This entry seeks a crystal with a maximum gap near the Fermi level of 1.17 eV, within 0.05 eV, among 13 antimony-doped crystals. Each candidate is calculated in turn with r2SCAN, using VASP. Values of the change in volume per atom from earlier calculations are given for each candidate in the table below.

```
candidate   crystal structure                                                                 defect  change in volume (%)
SnS2                    I-42d                                             Sb-doped, cell of 30 atoms                   1.1
SiGe3O8                    C2                                             Sb-doped, cell of 24 atoms                   6.6
GaCuTe2                 I-42d                                             Sb-doped, cell of 32 atoms                   0.1
Si3Ge3N8                 P31c                                             Sb-doped, cell of 28 atoms                   3.0
HfSiC2                    R3m  Sb-doped, +2.25% biaxial strain in the (0001) plane, cell of 28 atoms                   1.2
AlAgS2                  I-42d                                             Sb-doped, cell of 32 atoms                   2.4
Si3Ge2Sn                 P3m1                                             Sb-doped, cell of 24 atoms                   0.2
Zr2HfTiO8                 I-4                                             Sb-doped, cell of 48 atoms                   1.1
Si6Ge                     R3m                                             Sb-doped, cell of 42 atoms                   0.9
Pb2TeSe                    Pm                                             Sb-doped, cell of 24 atoms                  -0.3
Cd2GeSn2O8               C2/m                                             Sb-doped, cell of 26 atoms                   1.4
MgHgTeSe                  R3m                                             Sb-doped, cell of 28 atoms                   1.1
Si7Ge                   P-43m                                             Sb-doped, cell of 32 atoms                   1.2
```

Among antimony-doped crystals, a larger change in volume per atom has mostly gone with a larger maximum gap near the Fermi level in earlier results, and the choice is guided by this.

Starting with Sb-doped GaCuTe2, one obtains 0.63 eV.

The value lies below the target, so Sb-doped Cd2GeSn2O8, whose change in volume per atom of 1.4 % is larger, is calculated next, giving 1.14 eV.

With the target of 1.17 eV met within the tolerance, the search ends here, after two runs, with this crystal.